# Selecting a crystal with a prescribed estimated Vickers hardness from crystals that contain arsenic

The task is to identify which of 8 crystals that contain arsenic reaches an estimated Vickers hardness of 5.00 GPa within 0.09 GPa. Calculations with r2SCAN+D3(BJ) in GPAW treat one candidate at a time. The bulk modulus of the candidates, as obtained in earlier calculations, is summarised in the following table.

| candidate | bulk modulus (GPa) |
|---|---|
| AlGaSbAs (Pmm2) | 66 |
| AlGa2As3 (I-4m2) | 78 |
| AlGaInAs3 (P3m1) | 71 |
| AlAs (wurtzite) | 79 |
| Al3BAs2P2 (P3m1) | 93 |
| AlBAs2 (R3m) | 94 |
| AlIn3As4 (Pmm2) | 65 |
| GaAs (wurtzite) | 77 |

Earlier results for crystals that contain arsenic show that those with a higher bulk modulus mostly have a higher estimated Vickers hardness. This guides the choice of candidates.

First, AlAs is calculated, giving an estimated Vickers hardness of 6.59 GPa. The result lies above the target. The search therefore moves to AlGaSbAs, whose bulk modulus is lower at 66 GPa, and obtains 5.91 GPa. Too high a value calls for a lower bulk modulus, so AlIn3As4 (65 GPa) follows. It gives 4.96 GPa. This crystal matches the target 5.00 GPa, so the search stops here after three runs.